The aim is to find, among 17 crystals of two elements, one with a minimum direct gap of 6.33 eV, within 0.30 eV. Candidates are calculated one by one with r2SCAN in the unnamed plane-wave code. The crystal structures had been relaxed beforehand with PBEsol. Each candidate's mean atomic mass is available in advance, as listed here.

| candidate | mean atomic mass (u) |
|---|---|
| SiGe (C2/c) | 50.36 |
| In2Se3 (P6_1) | 93.31 |
| Ga2Se3 (P6_122) | 75.27 |
| CdTe (P3_121) | 120.00 |
| Ag2O (Pn-3m) | 77.25 |
| CaF2 (fluorite) | 26.02 |
| ZrO2 (P4_2/nmc) | 41.07 |
| SnO2 (rutile) | 50.24 |
| Y2O3 (P-3m1) | 45.16 |
| HfO2 (rutile) | 70.16 |
| TiO2 (rutile) | 26.62 |
| HfO2 (I4/m) | 70.16 |
| Bi2Se3 (Pnma) | 130.97 |
| SnO2 (Pbca) | 50.24 |
| SiO2 (Pna2_1) | 20.03 |
| CaF2 (Pmc2_1) | 26.02 |
| Ga2O3 (Cmcm) | 37.49 |

The choice follows a trend seen in earlier results for crystals of two elements: where the mean atomic mass is higher, the minimum direct gap is mostly smaller.

The search starts with Bi2Se3, which gives 1.25 eV. Too low. The next choice is HfO2 (I4/m), whose mean atomic mass is lower at 70.16 u. It yields 5.06 eV. This is too low, so the next candidate has a lower mean atomic mass: SiGe, with 50.36 u. It gives 0.88 eV. The result for SiGe lies further from the target, although the mean atomic mass suggested otherwise. The search continues with this in mind. To bring the value up, SiO2 is taken next, with a lower mean atomic mass of 20.03 u. It gives 6.37 eV. This meets the target: SiO2, with 6.37 eV.